## Selecting one of the crystals of space group Pmma by its density

Goal: among 10 crystals of space group Pmma, find one with a density of 9.9 g/cm³ within 0.3 g/cm³. The density is computed with r2SCAN in VASP 6.6.1 for one candidate after another.

I start from the mean atomic mass, which is available for all candidates:

| candidate | mean atomic mass (u) |
|---|---|
| YInCo2 | 80 |
| IrMo | 144 |
| TaMoN2 | 76 |
| ZrHfN2 | 74 |
| ZrNbN2 | 53 |
| NbMoN2 | 54 |
| GeC | 42 |
| VMoN2 | 44 |
| FeRuSi4 | 45 |
| Ti2CoPd | 65 |

My choice follows a trend from earlier results for crystals of space group Pmma: a higher mean atomic mass mostly means a higher density.

For FeRuSi4, the first candidate, I get 5.6 g/cm³. The value lies below the target, which points to a higher mean atomic mass. The next candidate is TaMoN2, with 76 u, and it yields 12.2 g/cm³. A straight line through the last two results puts the target at a mean atomic mass of about 65 u. Of the remaining candidates, Ti2CoPd comes nearest (65 u), and it gives 7.6 g/cm³. A straight line through the last two points gives a target mean atomic mass of roughly 70 u. Among those left, ZrHfN2 is closest at 74 u, and its result is 10.5 g/cm³. I stopped the search at this point. According to the results so far and the rule that guided the selection, a suitable crystal would need a mean atomic mass between 65 u and 74 u. No remaining candidate on my list meets that condition. The nearest I reached was 10.5 g/cm³, for ZrHfN2, over four runs in total.